**Screening sheets that contain sulfur by electron affinity**

Among 9 sheets that contain sulfur, we look for an electron affinity of 3.98 eV, within 0.06 eV. Calculations with SCAN in GPAW test the candidates one after another. Each crystal structure was first relaxed with PBE+D3(BJ), then used in these calculations.

From earlier calculations, we already have the band gap for each candidate:

```
candidate,form,band gap (eV)
SiS2,2 layers,3.57
Cu2WS4,2 layers,1.68
ZrS2,single layer,1.46
WS2,"turned 180°, S over S",1.80
ZrHfS4,single layer,1.43
HfTiS4,2 layers,0.58
SnS2,3 layers,1.60
MoS2,single layer,1.86
PtS2,3 layers,0.78
```

A rule from earlier results applies to sheets that contain sulfur. Those with a larger band gap mostly have a smaller electron affinity. So the band gap guides the choice.

1. The search begins with ZrS2. It gives 5.30 eV.
2. Too high. We move to a larger band gap and pick SiS2 (3.57 eV). The result is 3.19 eV.
3. This falls short. A smaller band gap should help, so WS2 is tried. Its band gap is 1.80 eV, its result 3.95 eV.

Close enough. This is the crystal with a result near 3.98 eV, and no more candidates are needed.